# Screening crystals that contain molybdenum by mean nearest-neighbour distance

Among 12 crystals that contain molybdenum, we look for a mean nearest-neighbour distance of 2.0206 Å, within 0.0300 Å. Calculations with PET-OMAD-S in UPET 0.3.1 test the candidates one after another.

The mean atomic mass of each candidate is already known:

| candidate | structure | mean atomic mass (u) |
|---|---|---|
| TaNbMo2 | Cmm2 | 116 |
| Ru2Mo2CN3 | P3m1 | 56 |
| NbMoN2 | Pnnm | 54 |
| GaMo3 | Pm-3n | 89 |
| MoSnH2O6 | R-3 | 31 |
| NbMo2B6 | R-3m | 39 |
| Ta3VMoC5 | R3m | 75 |
| MoSi2 | P6_222 | 51 |
| HfMo2CN2 | P3m1 | 68 |
| CuIrMo2 | Pmm2 | 112 |
| TaMo3N4 | C2/m | 66 |
| TiMo2 | Fmmm | 80 |

The choice is guided by earlier results. In crystals that contain molybdenum, a higher mean atomic mass mostly comes with a larger mean nearest-neighbour distance.

1. The first candidate is Ta3VMoC5. Its mean nearest-neighbour distance comes out at 2.1658 Å.
2. Above target, so the search turns to a lower mean atomic mass. TaMo3N4 has 66 u and gives 2.1544 Å.
3. Too high. We move to a lower mean atomic mass and pick Ru2Mo2CN3 (56 u). The result is 2.0346 Å.

That is close enough to 2.0206 Å. The search ends after three runs.